## Finding the biaxial strain in the (001) plane that gives SiGe5N8 (I-4) the wanted minimum direct gap

We want to find the biaxial strain in the (001) plane that brings the minimum direct gap of SiGe5N8 (I-4) to 1.98 eV, within 0.01 eV. The minimum direct gap is calculated with PBEsol, using GPAW. The available settings are limited to -0.75, 0, +0.75 and +1.5 %, and no runs are possible between or beyond them.

Starting at 0 %, the calculation gives 2.17 eV. Since the result is too high and the direction is not known from a single run, we try +0.75 %. This gives 2.08 eV. Drawing a straight line through the last two results gives about +1.58 % for the target. The closest setting that can be run is +1.5 %. It gives 1.99 eV. This meets the tolerance, and no further runs are needed.